The task: among 14 crystals that contain beryllium, find one with a Young's modulus of 180.1 GPa, within 10.0 GPa. Each candidate takes an r2SCAN calculation in the unnamed plane-wave code, run one after another. We start from the volume per atom values of the candidates, which come from earlier calculations:

| candidate | structure | volume per atom (Å³) |
|---|---|---|
| Be2C | antifluorite | 6.723 |
| ZnBeTeSe | P3m1 | 22.672 |
| Mg2Be9Ga | P-62m | 11.175 |
| BeCd5Se3S3 | P3m1 | 25.131 |
| BeCd2Se2S | I-4m2 | 23.444 |
| ZnBe3SeS3 | R3m | 16.407 |
| ZrBe5 | P6/mmm | 10.399 |
| ZnBe3Se4 | P-43m | 18.549 |
| BeCd3Se2S2 | Cmm2 | 23.749 |
| BeSO4 | I-4 | 11.633 |
| Be3CdSeS3 | R3m | 17.477 |
| BaBe3O4 | P-62c | 10.794 |
| BeCdHgSe3 | P3m1 | 24.941 |
| HfBe5 | P6/mmm | 10.122 |

In earlier results for crystals that contain beryllium, the Young's modulus mostly falls as the volume per atom rises, so a larger volume per atom points to a lower Young's modulus. This guides our choice. First comes BaBe3O4: 207.0 GPa. To come down, we choose BeSO4, whose volume per atom is larger, at 11.633 Å³. Its result is 82.3 GPa. That is too low, so the next crystal should have a smaller volume per atom: Mg2Be9Ga, with 11.175 Å³. It gives 150.2 GPa. Here the search finds nothing. Going by the results and by the rule that guided the search, the volume per atom of the wanted crystal should lie between 10.794 Å³ and 11.175 Å³. No untried candidate has a volume per atom in that range. Of all results, the one for BaBe3O4 came closest, at 207.0 GPa.